Among 14 crystals that contain indium, we want one whose band gap is 1.641 eV, within 0.100 eV. The band gap comes from HISS calculations in the unnamed plane-wave code, one crystal at a time. The mean atomic mass of each candidate is already known. It is listed below.

| candidate | structure | mean atomic mass (u) |
|---|---|---|
| In2Co | Fddd | 96.2 |
| Al2GaIn2N5 | R3m | 42.3 |
| In2Pd | antifluorite | 112.0 |
| ScIn3N4 | P-43m | 55.7 |
| MgGaInO4 | R3m | 39.0 |
| InBi | zinc blende | 161.9 |
| Zr3In | I4/mmm | 97.1 |
| Y2Sc2InN5 | C2/m | 45.3 |
| Al3InSb4 | Pmm2 | 85.4 |
| BaMgIn3 | I-4m2 | 101.2 |
| Al3InAs4 | Pmm2 | 61.9 |
| Zn3In3As2PTe3 | Cm | 92.0 |
| InAuSe2 | R-3m | 117.4 |
| ZnInPTe | R3m | 84.7 |

Which candidate comes next? For crystals that contain indium, earlier results help. A higher mean atomic mass there mostly means a smaller band gap.

1. We start with ScIn3N4. Its band gap comes out as 2.771 eV.
2. The value is above the target. So the next crystal should have a higher mean atomic mass. ZnInPTe has 84.7 u, and it gives 1.688 eV.

This is the crystal we were looking for.